At which biaxial strain in the (001) plane does the mean nearest-neighbour distance of LaIrSi3 (I4mm) come to 2.543 Å, within 0.002 Å? This was answered with PW91 calculations in SIESTA. Runs were possible only at -2, -1, 0, +1 and +2 %.

Run 1 was made at -1 % and gave 2.553 Å. It is known that stretching a crystal usually moves its atoms apart. Because the current value was too high, -2 % was chosen next. It gave 2.542 Å. This met the target: at -2 % the result was 2.542 Å, after two runs.